The question considered here is which strain along [100] under uniaxial stress brings the minimum direct gap of CsPbIBr2 (Amm2) to 1.41 eV, to within 0.01 eV. It is answered by calculations in VASP with PBEsol. Runs were possible at -1.5, 0, +1.5 and +3 % only, and the discussion below is confined to these settings.

A first run is made at 0 %, yielding 1.50 eV. Because the value is too high and one run does not show which way to move, a second setting, -1.5 %, is tried. The result there is 1.53 eV. The value moved away from the target, so the next calculation is made on the opposite side, at +1.5 %. It gives 1.44 eV. Drawing a straight line through the two most recent results, the target would be met at approximately +2.5 %. The calculation is therefore made at +3 %, the nearest available setting, and gives 1.41 eV. This is sufficiently close to the target value of 1.41 eV, and the search ends here.